Objective: one of 12 crystals of space group Pm-3m with an entropy at 298 K of 27.2 J/(K·mol of atoms), to within 1.0 J/(K·mol of atoms). Method: PBEsol in Quantum ESPRESSO, one candidate per run. The following table lists the known mean atomic mass of each candidate.

| candidate | mean atomic mass (u) |
|---|---|
| YPb3S4 | 104.84 |
| Mg3PbB | 58.18 |
| Cs3RbBr4 | 100.48 |
| La4PTe3 | 121.18 |
| SrCa3O4 | 33.98 |
| Sc4As3P | 54.45 |
| Ni3IrSi8 | 49.41 |
| Sc3HfN4 | 46.17 |
| Sc3InO | 53.14 |
| Rb3KBr4 | 76.89 |
| Zr3InN4 | 55.57 |
| Ba4Se3S | 102.29 |

Previous results for crystals of space group Pm-3m establish a tendency for the entropy at 298 K to be higher where the mean atomic mass is higher. The search makes use of this. The search starts with Ba4Se3S: 44.2 J/(K·mol of atoms). Since the result is too high, the next candidate has a lower mean atomic mass. Mg3PbB, with 58.18 u, gives 33.5 J/(K·mol of atoms). The next candidate, Sc3HfN4, has a lower mean atomic mass of 46.17 u, chosen because the last result was too high. Its result is 15.9 J/(K·mol of atoms). Linear estimate: mean atomic mass of about 53.88 u. Among the remaining candidates, Sc4As3P (54.45 u) is nearest and yields 27.7 J/(K·mol of atoms). The crystal therefore matches the target of 27.2 J/(K·mol of atoms) within tolerance, after four runs.